The aim here is to find the biaxial strain in its plane at which the electron affinity of Sb2Te2Se (single layer) reaches 4.160 eV, to within 0.020 eV. This was done with calculations using PBE in Quantum ESPRESSO. Before these calculations, the structures were relaxed using a different method, PBEsol. In practice, runs were possible at the following settings and no others: 0, +1, +2 and +4 %.

The first run, at +2 %, gives 4.258 eV. The value is above the target, but with only one result the direction is unclear, so I tried +1 % next, which gives 4.150 eV.

The result is within the tolerance of the target, so the search finished after two runs. If the runs are interpolated, a value of exactly 4.160 eV would occur at roughly +1.09 %.